I searched 11 crystals of space group Immm for one with a refractive index of 1.914, allowing 0.020 either way. The refractive index of each candidate came from a separate PBEsol calculation in the unnamed plane-wave code. From earlier calculations, the band gap of each candidate is already known:

| candidate | band gap (eV) |
|---|---|
| Mg3ZnF8 | 5.439 |
| Hf3SnO8 | 2.676 |
| SrZn2O3 | 1.295 |
| LiC | 3.160 |
| BaSr3O8 | 2.572 |
| Ca3MgC8 | 1.653 |
| Hf3GeO8 | 2.247 |
| Zr3SnO8 | 2.542 |
| NaC | 3.361 |
| Hf3SiO8 | 2.682 |
| Ba2SrCaO8 | 2.486 |

Among crystals of space group Immm, a larger band gap has mostly gone with a lower refractive index in earlier results. I used that to guide the choice. The search begins with Hf3SiO8. Its refractive index is 2.165. This is more than the target, which points toward a larger band gap. NaC, with 3.361 eV, gives 1.634. The last two results, joined by a straight line, reach the target at a band gap near 3.003 eV. LiC is the nearest remaining candidate, at 3.160 eV, and comes out at 1.849. So the search ends here with no hit. It is worth seeing how that conclusion is reached. The results and the guiding rule together say the wanted crystal should have a band gap between 2.682 eV and 3.160 eV, and when I checked the candidates we had not run yet, none of them fell between those values. The closest result was LiC's, at 1.849.